To locate the share of Se replaced by S that brings the mean nearest-neighbour distance of AlGaIn2Se6 (R3) to 2.4646 Å (tolerance 0.0030 Å), we carried out a series of PET-OMat-S calculations with UPET. Calculations are available only at the following settings: 0, 33.3, 50, 83.3 and 100 %.

The first run, at 33.3 %, gives 2.5079 Å. As the result lies above the target and a single run does not indicate which way to proceed, we tried 0 %, which gives 2.6137 Å. The straight line through the last two points meets the target at roughly 47 %. We therefore ran 50 %, the nearest available setting, and obtained 2.4758 Å. The direction was correct but the step too small, and a further run at 100 % yields 2.4643 Å. This lies within the tolerance of the target value, and the search therefore stops here. Interpolated between the runs, exactly 2.4646 Å would be attained at roughly 98.7 %.